### Formation energy among crystals of space group Cm that contain phosphorus

Calculations with PBEsol in VASP, done one candidate at a time, are used to find which of 15 crystals of space group Cm that contain phosphorus has a formation energy of -0.502 eV/atom within 0.020 eV/atom.

The table lists the candidates with their known mean atomic masses.

| candidate | mean atomic mass (u) |
|---|---|
| Al4GaAsP4 | 37.6 |
| Al3In3SbAs2P3 | 65.8 |
| Al4Ga2AsP5 | 39.8 |
| Ga3InAsP3 | 61.5 |
| AlGa3In2As3P3 | 65.3 |
| Zn3In3As2PTe3 | 92.0 |
| Al5InAs5P | 54.6 |
| Al3In5As4P4 | 67.4 |
| Ga5As3P2 | 63.5 |
| Al6As5P | 47.3 |
| Al4GaP5 | 33.3 |
| CdGeP2 | 61.7 |
| AlGaAsP | 50.7 |
| In5BP3N3 | 60.0 |
| BaSr3Mg2P3Cl3 | 54.0 |

Within crystals of space group Cm that contain phosphorus, earlier results link a higher mean atomic mass to a higher formation energy in most cases, which guides the choice of candidates.

For Al5InAs5P, the first candidate, the calculation gives -0.411 eV/atom. With the result too high, AlGaAsP is chosen for its lower mean atomic mass of 50.7 u. It returns -0.420 eV/atom. Too high a value calls for a lower mean atomic mass. The candidate Al6As5P, with 47.3 u, is calculated next and gives -0.456 eV/atom. Since the result exceeds the target, Al4Ga2AsP5 follows, its mean atomic mass being lower at 39.8 u. The result is -0.494 eV/atom. This is the crystal the search was looking for, found after four runs.